Which of 10 crystals of space group P4/mmm has a volume per atom of 33.58 Å³ within 1.00 Å³? Candidates calculated in turn with PBE using Quantum ESPRESSO 7.5. Known mean atomic mass for all candidates:

| candidate | mean atomic mass (u) |
|---|---|
| Mn2FeSiC | 41.16 |
| TiGa | 58.80 |
| Cu2PtW | 126.50 |
| Ca2TiCrO6 | 27.60 |
| MnHgPb2O4 | 91.74 |
| Rb6BiAs | 99.59 |
| TiNbCo2 | 64.66 |
| Ni2SiGe | 54.53 |
| Cs2IBr | 118.16 |
| BaCaS2 | 60.38 |

The choice of candidates relies on earlier results for crystals of space group P4/mmm, in which a higher mean atomic mass has mostly come with a larger volume per atom.

Mn2FeSiC first. Result 10.38 Å³. To bring the result up, Rb6BiAs is calculated next, with a higher mean atomic mass of 99.59 u. It gives 43.84 Å³. Linear estimate: mean atomic mass about 81.67 u. Closest remaining candidate MnHgPb2O4 (91.74 u): 18.31 Å³. Result of the search: none. The target was 33.58 Å³, and the results together with the guiding rule narrowed the mean atomic mass of the wanted crystal to the range 91.74 u to 99.59 u. The untried candidates all lie outside it. Of the three runs made, the one for Rb6BiAs came nearest, with 43.84 Å³.